The aim is to find the share of Cd replaced by Mg that brings the formation energy of In2Cd3SiO8 (Cm) to -2.03 eV/atom, to within 0.04 eV/atom. Calculations use PBE in VASP 6.6.1. We can run at 0, 33.3, 66.7 and 100 % only.

At 33.3 %, the first result is -1.76 eV/atom. Too high so far. To find the right direction, a second run at 100 % is made, giving -2.28 eV/atom.

The linear estimate from the last two runs is about 68 %. At 66.7 %, the nearest setting available, the result is -2.02 eV/atom. That is close enough to the target of -2.03 eV/atom, and the search stops here.